# A search over crystals of space group Cmmm for a set longitudinal speed of sound

We have 8 crystals of space group Cmmm. We look for one with a longitudinal speed of sound of 8.9 km/s, within 0.1 km/s. Each candidate is calculated separately with MACE-MPA-0, using MACE.

We already know the volume per atom of every candidate from earlier calculations. The values are as follows.

\begin{tabular}{lr}
\hline
candidate & volume per atom (Å³) \\
\hline
CeNi4Sn & 15.6 \\
TiWSi4 & 13.4 \\
CeNi4Ge & 14.3 \\
CeNi4Pb & 16.2 \\
ZrSiO4 & 10.5 \\
Ca8Bi4SO & 29.7 \\
CoCu2Ag & 13.4 \\
Ba3Zr2HfO9 & 15.2 \\
\hline
\end{tabular}

To choose, we look at earlier results for crystals of space group Cmmm. There, a lower longitudinal speed of sound mostly goes with a larger volume per atom.

1. First we calculate Ba3Zr2HfO9. This gives 6.4 km/s.
2. This is too low. So we pick a crystal with a smaller volume per atom: ZrSiO4, with 10.5 Å³. It gives 8.9 km/s.

So this is the crystal we wanted. The search took two runs.